Task: find which of 9 crystals of three elements has an effective hole mass of 0.906 mₑ, within 0.060 mₑ. The effective hole mass is calculated for one candidate at a time, with PBE in CP2K. Earlier runs already give the minimum direct gap for all candidates. See the table.

| candidate | structure | minimum direct gap (eV) |
|---|---|---|
| ZnHgS2 | P3m1 | 0.361 |
| ZnCd7Se8 | P3m1 | 0.509 |
| AlInAs2 | Pmn2_1 | 0.349 |
| Si3CO8 | C2/m | 3.202 |
| AlGaSe3 | Cm | 0.849 |
| ScGaN2 | Cm | 2.762 |
| Sr2SnO4 | I4/mmm | 2.577 |
| KLuS2 | R-3m | 3.175 |
| CsCu2I3 | Cmcm | 1.805 |

The choice follows a trend seen in earlier results. For crystals of three elements, those with a larger minimum direct gap mostly have a larger effective hole mass.

Run 1 is CsCu2I3. The effective hole mass comes out at 1.783 mₑ. Too high. Next is a crystal with a smaller minimum direct gap: AlInAs2, at 0.349 eV. It gives 0.084 mₑ. A linear estimate puts the target at about 1.053 eV in minimum direct gap. The nearest candidate left is AlGaSe3, with 0.849 eV. Result: 0.874 mₑ. That matches the target of 0.906 mₑ. This is the crystal sought.